I search 12 crystals that contain tantalum for a density of 7.38 g/cm³, within 0.30 g/cm³, calculating each candidate in turn with PET-OMat-S in UPET 0.3.1.

The candidates and their known mean atomic mass are as follows.

<table>
<tr><th>candidate</th><th>structure</th><th>mean atomic mass (u)</th></tr>
<tr><td>TaTe2</td><td>Pa-3</td><td>145.38</td></tr>
<tr><td>TaNb2V3C6</td><td>P-6</td><td>49.30</td></tr>
<tr><td>HfTiTa2Nb2C6</td><td>P3m1</td><td>70.51</td></tr>
<tr><td>TaN</td><td>P-62m</td><td>97.48</td></tr>
<tr><td>NaLaTaFeO6</td><td>F-43m</td><td>49.47</td></tr>
<tr><td>ScTaO4</td><td>P-4m2</td><td>48.32</td></tr>
<tr><td>Ta2NbC3</td><td>C2/c</td><td>81.81</td></tr>
<tr><td>TaNbN2</td><td>Cmc2_1</td><td>75.47</td></tr>
<tr><td>TaNbCo4</td><td>P-6m2</td><td>84.93</td></tr>
<tr><td>TiTaN2</td><td>P-3m1</td><td>64.21</td></tr>
<tr><td>TaAlW5Mo</td><td>R3m</td><td>152.89</td></tr>
<tr><td>NaTaO3</td><td>cubic perovskite</td><td>50.39</td></tr>
</table>

The choice follows what earlier results show for crystals that contain tantalum, namely that the density tends to rise with the mean atomic mass.

1. My first run is for TaN, and the result is 14.00 g/cm³.
2. The result is above the target. Next is ScTaO4, with a lower mean atomic mass of 48.32 u, which gives 7.42 g/cm³.

This crystal meets the target, and I end the search.